We look among 10 crystals of two elements for a maximum zone-centre phonon frequency without LO shift of 295 cm⁻¹ within 20 cm⁻¹, calculating one candidate after another with PBE in VASP 6.6.1.

Earlier calculations give the mean nearest-neighbour distance of each candidate:

```
candidate   structure  mean nearest-neighbour distance (Å)
PdIr           P4/mmm                               2.7461
Al5Ni2           R-3m                               2.5215
CrN         rock salt                               2.0731
TeS2         P4_32_12                               2.4146
Al3Cu2          P-3m1                               2.4794
WO3            P6/mmm                               1.9187
Si7Sn           P-43m                               2.4127
In3Cu          P4/mmm                               2.9580
HfO2           Pca2_1                               2.0678
Ag3Pd      Cu3Au type                               2.8917
```

For crystals of two elements, earlier results link a larger mean nearest-neighbour distance mostly to a lower maximum zone-centre phonon frequency without LO shift. The next candidate is picked accordingly.

The first candidate is HfO2, with a maximum zone-centre phonon frequency without LO shift of 720 cm⁻¹. Too high. Next is PdIr, whose mean nearest-neighbour distance is larger (2.7461 Å). Result: 199 cm⁻¹. Linear estimate from the last two results: mean nearest-neighbour distance about 2.6211 Å. Closest remaining: Al5Ni2 at 2.5215 Å, result 355 cm⁻¹. No remaining candidate lies in the required mean nearest-neighbour distance window of 2.5215 Å to 2.7461 Å, which follows from the results and the rule that guided the search. The search therefore stops here, after three runs. Closest was Al5Ni2, at 355 cm⁻¹.